The task in this exercise is to find the share of As replaced by P that brings the density of Al4Ga2Sb3As3 (Pm) to 4.33 g/cm³, to within 0.02 g/cm³, using PET-OMat-S as implemented in UPET. Calculations are available only at the following settings: 0, 33.3, 66.7 and 100 %.

A first calculation at 66.7 % returns 4.03 g/cm³. Because the result is too low and one run gives no direction, we add a run at 100 %, which yields 3.87 g/cm³. A straight line through the last two runs reaches the target at about 4 %. The nearest available setting is 0 %, which gives 4.32 g/cm³. So 0 % is the answer, giving 4.32 g/cm³.